On the biaxial strain in the (0001) plane at which MoP (WC type) attains a prescribed minimum optical phonon frequency

At what biaxial strain in the (0001) plane does the minimum optical phonon frequency of MoP (WC type) come to 400.04 cm⁻¹, within a tolerance of 0.70 cm⁻¹? This is settled by calculations at the PBE level in VASP 6.6.1. Calculations are, however, available only at -2.4, -1.6, -0.8 and 0 %, so the answer must be drawn from these settings alone.

The first run, at -1.6 %, gives 404.41 cm⁻¹. To learn how the value responds, a second calculation is carried out at -0.8 %, the first having come out too high. It yields 400.25 cm⁻¹. This falls within the tolerance, and the search concludes after two runs.